We sought the strain along [0001] under uniaxial stress at which the density of BaTiO3 (R3m) reaches 5.777 g/cm³, within 0.010 g/cm³, using PET-OMat-S calculations in UPET. No setting other than -4.5, -3, -1.5 and 0 % is accessible to the calculations.

The initial run at 0 % resulted in 5.708 g/cm³. So far the result is too low. It is known that stretching a crystal usually lowers its density. The search therefore moves to -1.5 %. There the value is 5.780 g/cm³. This meets the tolerance. In total, the search required two runs.